Identifying, among crystals that contain aluminium, a crystal of given minimum direct gap

Which of 12 crystals that contain aluminium has a minimum direct gap of 1.795 eV, within 0.100 eV, is determined by calculating the minimum direct gap of one candidate at a time with PBE in VASP.

Values of mean nearest-neighbour distance for the candidates, as obtained in earlier calculations, are collected below.

```
candidate           mean nearest-neighbour distance (Å)
AlGaSbP (R3m)                                      2.47
AlAuC2N4 (C2/m)                                    1.42
Sc2AlInN4 (Cmmm)                                   2.18
Sc2AlGaN4 (Pmm2)                                   2.00
Sc2AlGaIn2N6 (Pm)                                  2.18
Al7BN8 (Pm)                                        1.81
AlGaO3 (R3c)                                       1.90
Al2In3Sb3P2 (Imm2)                                 2.63
Sc5Al3N8 (P3m1)                                    1.99
AlGaB2N4 (P3m1)                                    1.66
Al6SbAs4P (R3)                                     2.46
Al4AsP3 (P-4m2)                                    2.40
```

Earlier results show that for crystals that contain aluminium the minimum direct gap is mostly smaller when the mean nearest-neighbour distance is larger. The choice of candidates follows this trend.

The first candidate is Sc5Al3N8, with a calculated minimum direct gap of 3.014 eV. The result is too high. The next candidate therefore has a larger mean nearest-neighbour distance: Al4AsP3, at 2.40 Å, which gives 1.524 eV. With the value too low, the next choice is Sc2AlInN4, whose mean nearest-neighbour distance of 2.18 Å is smaller. The calculation gives 0.932 eV. The result for Sc2AlInN4 moved away from the target, contrary to the rule of thumb, so the mean nearest-neighbour distance alone does not determine the outcome. The search continues. Since the value falls short of the target, the search moves to a smaller mean nearest-neighbour distance and takes Sc2AlGaN4 (2.00 Å). Its result is 1.852 eV. This lies within the tolerance, which identifies this crystal as the one sought.